At which thickness of a hydrogen-capped film with (0001) faces does the band gap of C (P6_3/mmc) reach 2.705 eV, within 0.030 eV? This is answered with PBEsol calculations in Quantum ESPRESSO 7.5. Runs are available only at 4.1, 8.3, 12.4 and 16.5 Å.

Starting at 12.4 Å, the calculation gives 2.589 eV. The result falls short of the target, but one point does not fix the direction. Second run at 4.1 Å: 3.006 eV. The results at 4.1 Å and 12.4 Å enclose the target, so 8.3 Å, which lies between them, is tried next. Result: 2.717 eV. The result lies within tolerance. Total: three runs.